The task is to find, among 13 zinc-doped crystals, one with a maximum gap near the Fermi level of 1.99 eV, within 0.08 eV. Candidates are calculated one by one with PBEsol in VASP. The distance to the site's neighbours of every candidate has been calculated before. These values appear in the table.

| candidate | crystal structure | defect | mean distance to neighbours (Å) |
|---|---|---|---|
| ScSbTe3 | – | Zn-doped, sheet, cell of 20 atoms | 3.222 |
| ScAlInN3 | P3m1 | Zn-doped, −1.5% biaxial strain in the (0001) plane, cell of 24 atoms | 2.260 |
| Ga3InP4 | P-43m | Zn-doped, cell of 32 atoms | 2.355 |
| AlAs | Imm2 | Zn-doped, −1.5% biaxial strain in the (110) plane, cell of 32 atoms | 2.424 |
| CaLaAlO4 | I4mm | Zn-doped, cell of 35 atoms | 1.951 |
| Al2GaSb3 | P3m1 | Zn-doped, cell of 36 atoms | 2.618 |
| NaScO2 | R-3m | Zn-doped, +4.5% biaxial strain in the (0001) plane, cell of 28 atoms | 2.508 |
| Al2CdS4 | spinel | Zn-doped, cell of 28 atoms | 2.346 |
| Al2In3As4P | R3m | Zn-doped, cell of 30 atoms | 2.475 |
| AlSb | zinc blende | Zn-doped, cell of 32 atoms | 2.615 |
| In5AgSe8 | P-42m | Zn-doped, cell of 28 atoms | 2.472 |
| AlInP2 | I-42d | Zn-doped, cell of 32 atoms | 2.383 |
| GaAl3N4 | Pm-3m | Zn-doped, cell of 32 atoms | 2.082 |

The choice is guided by earlier results. For zinc-doped crystals, a larger distance to the site's neighbours mostly means a smaller maximum gap near the Fermi level.

The first candidate is Zn-doped Ga3InP4. Its maximum gap near the Fermi level comes out at 1.19 eV.

Below target. We move to a smaller distance to the site's neighbours and calculate Zn-doped GaAl3N4, at 2.082 Å. This gives 2.04 eV.

The result matches the target within the tolerance. The search ends with this crystal after two runs.